To find a shear modulus of 48 GPa, within 2 GPa, among 13 crystals that contain copper, we calculate the shear modulus of single candidates in turn, with SevenNet-l3i5 in SevenNet.

For each candidate, the table lists the volume per atom from earlier calculations.

```
candidate           volume per atom (Å³)
Y4In3Cu (Im-3m)                     25.8
InCuSn (P3m1)                       22.4
LiMn4CuS8 (F-43m)                   16.6
NiCuAgSn (Pmn2_1)                   15.6
ScInCu2O4 (C2/m)                    13.6
CuAg5Sn2 (Pmm2)                     18.7
Al2CuIr (Cmmm)                      16.4
Cu9AuSn2 (P3m1)                     14.9
Mg4GaCuO6 (P2/m)                     9.9
LaGdCuO4 (Cmcm)                     13.9
Sc2V2CuIr (P4/mmm)                  16.4
FeCu3 (P4/mmm)                      12.0
AlCuIrRu (P4mm)                     13.5
```

For crystals that contain copper, earlier results suggest that volume per atom and shear modulus mostly move in opposite directions. A candidate with a larger volume per atom is therefore likely to have a lower shear modulus, and we choose accordingly.

1. The search opens with Y4In3Cu. Its shear modulus is 17 GPa.
2. Since we are below the target, we choose a crystal with a smaller volume per atom. CuAg5Sn2, at 18.7 Å³, gives 12 GPa.
3. Here the rule of thumb fails: the result for CuAg5Sn2 moved away from the target. The volume per atom alone does not fix the outcome, and we keep searching. Since we are below the target, we choose a crystal with a smaller volume per atom. FeCu3, at 12.0 Å³, gives 47 GPa.

This value is within the tolerance, so this crystal is the one we wanted.